# Which biaxial strain in the (001) plane gives LaP (rock salt) the wanted volume per atom

To find the biaxial strain in the (001) plane that gives LaP (rock salt) a volume per atom of 29.1 Å³ within 0.1 Å³, I ran RPBE calculations in SIESTA. Settings other than -2.4, -1.2, 0, +1.2 and +2.4 % cannot be run.

Starting at -2.4 % gives 27.4 Å³. The value so far is too low. Since stretching a crystal usually gives it more volume, the next run was -1.2 %, which gave 27.9 Å³.

The linear estimate from the last two runs is about +1.7 %. The closest setting available is +1.2 %, giving 29.0 Å³. The result is within the tolerance. The search is finished after three runs.